# Dependence of the volume per atom of BP (rock salt) on uniaxial strain along z

Calculations with PBEsol in the unnamed plane-wave code are used to determine the uniaxial strain along z at which BP (rock salt) has a volume per atom of 9.75 Å³, within 0.04 Å³. Runs can be carried out at -2.8, -0.94, 0, +0.5 and +5.96 %, and at no other settings.

For the first run, at 0 %, the value obtained is 9.86 Å³. Given that stretching a crystal usually gives it more volume, and that the present value is too high, the setting -2.8 % follows. Its result is 9.59 Å³. The last two runs, joined by a straight line, point to roughly -1.14 %. Since -0.94 % is the nearest setting available, it is calculated next and gives 9.77 Å³. Since the target of 9.75 Å³ is met within the tolerance, the search stops here.